Our target is a lattice parameter a of 6.503 Å, within 0.030 Å, among 8 crystals of space group Pa-3 that contain tellurium. The lattice parameter a is calculated one crystal at a time with r2SCAN in GPAW 26.7.0. Here are the candidates with their known mean atomic mass:

```
candidate  mean atomic mass (u)
HfTe2                    144.56
CoTe2                    104.71
SnTe2                    124.64
IrTe2                    149.14
RhTe2                    119.37
RuTe2                    118.76
PdTe2                    120.54
PtTe2                    150.09
```

Earlier results give a guide for crystals of space group Pa-3 that contain tellurium: when the mean atomic mass is higher, the lattice parameter a is mostly larger as well. Our first calculation, for HfTe2, gives 7.098 Å. The value is too high. Going to a lower mean atomic mass, the next candidate is PdTe2 at 120.54 u, giving 6.659 Å. Since the result is above the target, we pick RuTe2, with a lower mean atomic mass of 118.76 u. Result: 6.427 Å. Below the target, so we choose RhTe2, whose mean atomic mass of 119.37 u is higher, and obtain 6.498 Å. Close enough to 6.503 Å. This crystal is the one we were after.